The task is to find the biaxial strain in the (10-10) plane at which Cs3AgO (P6_3/mmc) has a minimum direct gap of 1.490 eV, to within 0.007 eV. The answer is sought through PBEsol calculations in GPAW. Only the settings -3, -2, -1 and 0 % may be used for the runs.

A first run at 0 % gives 1.534 eV. At the extreme setting used first, the value was too high. This leaves only the settings on one side to be tried. The run at -2 % gives 1.441 eV. The straight line through the two most recent results meets the target at about -0.9 %. The nearest possible setting is -1 %, and it gives 1.489 eV. The result meets the target within the tolerance, and the search stops here, after three runs.

The runs described above are listed below in the order in which they were carried out.

| strain (%) | minimum direct gap (eV) |
|---|---|
| 0 | 1.534 |
| -2 | 1.441 |
| -1 | 1.489 |